# Density across crystals of space group R3m: searching for a target value

We have 14 crystals of space group R3m and want the one whose density is 6.58 g/cm³, give or take 0.20 g/cm³. Each candidate is calculated separately with r2SCAN+rVV10 in VASP.

The table below gives the known mean atomic mass of each candidate.

| candidate | mean atomic mass (u) |
|---|---|
| NbSiSnC | 62.93 |
| HgSnBi2 | 184.31 |
| Sc2GeTe4 | 96.13 |
| Mg2SbBr | 62.57 |
| SiSnC2 | 42.70 |
| VGaC2 | 36.17 |
| TaGaC2 | 68.67 |
| NaNbO3 | 32.78 |
| PdPtS2 | 91.41 |
| Co2Ni2WSi7 | 51.31 |
| GeSb2Te2Se2 | 104.18 |
| SiGe | 50.36 |
| NbGaC2 | 46.66 |
| InGeSbTe4 | 117.09 |

A rule of thumb from earlier work on crystals of space group R3m: where the mean atomic mass is higher, the density is mostly higher. This guides the choice here.

The calculation for GeSb2Te2Se2, the first candidate, gives 6.07 g/cm³.

That is too low, so the next candidate should have a higher mean atomic mass: InGeSbTe4, with 117.09 u. It gives 6.39 g/cm³.

So this crystal is the one, found after two runs.